Mean nearest-neighbour distance of SnPb4Se5 (I4/mmm) as a function of biaxial strain in the (001) plane

Target: mean nearest-neighbour distance of SnPb4Se5 (I4/mmm) equal to 3.049 Å (tolerance 0.001 Å). Varied: biaxial strain in the (001) plane. Method: SevenNet-0, SevenNet. The permitted settings are -0.8, 0, +0.8 and +1.6 %. No other values can be requested.

The search starts at +1.6 %, which gives 3.041 Å. Result of the first run, at an extreme setting: too low. Settings on one side are therefore excluded, and 0 % is run next. It gives 3.058 Å. From the last two points, a straight line predicts the target at about +0.85 %. Running at +0.8 %, the nearest available value, gives 3.049 Å. This is within the tolerance, and the search ends.